Search over pressure for a given Drude plasma energy of In (I4/mmm)

For In (I4/mmm), the Drude plasma energy depends on the pressure. Runs with PBE in GPAW 26.7.0 find the pressure that gives 10.769 eV, within 0.040 eV. Only the settings 0, 1, 2, 3 and 4 GPa can be computed.

Start at 0 GPa. The run gives 10.169 eV.

The value from the first run is too low. That run used an extreme setting, so only one direction is left. We take 1 GPa next. The result is 10.416 eV.

From the last two runs, a straight line puts the target at about 2.4 GPa. At 2 GPa, the closest setting, the run gives 10.645 eV.

A linear estimate from the last two runs gives about 2.5 GPa. The run is made at 3 GPa, the nearest setting. Result: 10.838 eV.

The search ends without a match. The target 10.769 eV lies between the results for 2 GPa and 3 GPa. These are neighbouring settings. Both results miss the tolerance. Setting 3 GPa comes closest, at 10.838 eV. Linear interpolation gives about 2.6 GPa.